**Target transverse speed of sound: candidates from crystals that contain tin**

Aim: find among 10 crystals that contain tin one whose transverse speed of sound is 2.80 km/s, within 0.08 km/s. Candidates are run one by one with PET-OMAD-S in UPET 0.3.1. The mean atomic mass is available for all the candidates, as follows.

```
candidate          mean atomic mass (u)
InAuSn (Amm2)                       144
Si7SnC8 (F-43m)                      26
Sn3N4 (P31c)                         59
Si3Ge3SnC (Pmm2)                     54
La4AlAgSn2 (C2/m)                   116
Y2GaSn2Sb (Amm2)                    101
Ge3Sn2Te4Se (Cm)                    104
Si5GeSnPb (Cm)                       67
CuAgSn (I4/mmm)                      97
ZnPt6Sn (Fm-3m)                     169
```

Among crystals that contain tin, a higher mean atomic mass has mostly gone with a lower transverse speed of sound in earlier results. The search uses this as a guide.

The calculation for La4AlAgSn2, the first candidate, gives 1.75 km/s.

The value falls short, so we pick Y2GaSn2Sb, with a lower mean atomic mass of 101 u. Result: 1.86 km/s.

Too low. Moving to a lower mean atomic mass, we try Si5GeSnPb (67 u), which gives 2.59 km/s.

By a linear estimate the target sits at a mean atomic mass of about 57 u, so the next candidate is Sn3N4, with 59 u, the nearest of those left. Result: 2.84 km/s.

This is the crystal we were looking for, so the search stops here.